### The change in volume per atom of tantalum-doped crystals and the choice of a candidate

Here the task is to find, among 10 tantalum-doped crystals, a crystal with a change in volume per atom of 0.532 %, within 0.070 %. The change in volume per atom is calculated in GPAW with PBEsol, candidate by candidate.

From earlier calculations, the distances to the site's neighbours of the candidates are as follows.

<table>
<tr><th>candidate</th><th>crystal structure</th><th>defect</th><th>mean distance to neighbours (Å)</th></tr>
<tr><td>SrGa2</td><td>P6/mmm</td><td>Ta-doped, cell of 24 atoms</td><td>3.035</td></tr>
<tr><td>ZrHf2TiO8</td><td>Pm</td><td>Ta-doped, cell of 24 atoms</td><td>2.068</td></tr>
<tr><td>ZrV2</td><td>cubic Laves</td><td>Ta-doped, cell of 24 atoms</td><td>2.991</td></tr>
<tr><td>Nb3Pt</td><td>Pm-3n</td><td>Ta-doped, cell of 32 atoms</td><td>2.979</td></tr>
<tr><td>ZrPtGe</td><td>half-Heusler</td><td>Ta-doped, cell of 24 atoms</td><td>2.576</td></tr>
<tr><td>MoN2</td><td>P6_3/mmc</td><td>Ta-doped, cell of 24 atoms</td><td>2.102</td></tr>
<tr><td>ZrCu4Ag</td><td>F-43m</td><td>Ta-doped, cell of 24 atoms</td><td>2.858</td></tr>
<tr><td>NbCu3Se4</td><td>P-42m</td><td>Ta-doped, −3% biaxial strain in the (001) plane, cell of 32 atoms</td><td>2.635</td></tr>
<tr><td>Zr5Ge3</td><td>P6_3/mcm</td><td>Ta-doped, cell of 32 atoms</td><td>3.192</td></tr>
<tr><td>TiNbCo6</td><td>P4/mmm</td><td>Ta-doped, cell of 32 atoms</td><td>2.534</td></tr>
</table>

For tantalum-doped crystals, previous results indicate that the change in volume per atom is mostly smaller where the distance to the site's neighbours is larger. The search uses this to select candidates.

First, Ta-doped ZrPtGe is calculated. Its change in volume per atom comes out as -0.648 %. This is too low, so a crystal with a smaller distance to the site's neighbours comes next: Ta-doped TiNbCo6, with a distance to the site's neighbours of 2.534 Å. It gives 0.076 %. Since the value is too low, Ta-doped MoN2 is chosen next for its smaller distance to the site's neighbours of 2.102 Å. It yields 1.122 %. Taken together, the results and the rule that guided the search place the wanted crystal at a distance to the site's neighbours between 2.102 Å and 2.534 Å. None of the candidates not yet computed falls in this interval, so the search ends without a match. The closest result is that of Ta-doped TiNbCo6, at 0.076 %.